Goal: find, among 11 films with (001) faces, a crystal whose electron affinity is 0.870 eV within 0.100 eV. Calculations use r2SCAN in VASP, one candidate at a time.

Known band gaps of the candidates, taken from earlier calculations:

```
candidate    crystal structure    film  band gap (eV)
SiGeO4(001)             P2_1/c   7.0 Å           3.63
NaBF4(001)                Cmcm  13.7 Å           8.90
NbInO4(001)               P2/c   5.1 Å           3.10
LaNbO4(001)             I4_1/a   8.8 Å           4.41
GeO2(001)             P4_12_12   7.2 Å           2.79
Ga2O3(001)                C2/m  11.3 Å           1.74
TiO2(001)             I4_1/amd   7.2 Å           1.93
RhAsTe(001)              P2_13  15.4 Å           0.22
RuTe2(001)                Pa-3   6.4 Å           0.57
PbS(001)             rock salt   6.0 Å           2.12
BiPO4(001)                Cmcm   7.2 Å           4.58
```

Among films with (001) faces, a larger band gap has mostly gone with a smaller electron affinity in earlier results, so the choice is made with that in mind.

First candidate: GeO2(001), with an electron affinity of 5.547 eV. The result lies above the target, so the search moves to a larger band gap. BiPO4(001), at 4.58 eV, gives 2.858 eV. Above target, so the next pick is NaBF4(001), whose band gap, 8.90 eV, is larger. Result: 0.867 eV. This is the crystal we were looking for, so the search stops here.